Locating a prescribed density within crystals of space group P-3m1

This search runs through 10 crystals of space group P-3m1 one at a time, calculating the density with PBE in VASP 6.6.1, until one gives 6.134 g/cm³ within 0.400 g/cm³. The mean atomic mass of every candidate is already known and is listed below.

\begin{tabular}{lr}
\hline
candidate & mean atomic mass (u) \\
\hline
Zn2CdSe3 & 80.0 \\
In3Sb2 & 117.6 \\
Na3B2 & 18.1 \\
Ru3Mo2 & 99.0 \\
Mg5Se & 33.4 \\
ZrPt2Cl3 & 98.0 \\
Sn2P3 & 66.1 \\
Hf3Ta2F & 152.7 \\
As2Se & 76.3 \\
Mg3O2 & 21.0 \\
\hline
\end{tabular}

The choice of the next candidate follows a trend from earlier results for crystals of space group P-3m1: where the mean atomic mass is higher, the density is mostly higher as well. The first candidate is Na3B2. Its density comes out as 1.408 g/cm³. Since the value is below the target, the search moves to a higher mean atomic mass. Sn2P3, at 66.1 u, yields 4.420 g/cm³. A straight line through the two latest results gives a mean atomic mass of about 93.4 u. ZrPt2Cl3 comes nearest with 98.0 u, and its result is 8.384 g/cm³. By a linear estimate, the target corresponds to a mean atomic mass of about 79.9 u. Among the remaining crystals, Zn2CdSe3 at 80.0 u is closest. It gives 6.374 g/cm³. With this result inside the tolerance, the crystal is identified and the search is complete after four runs.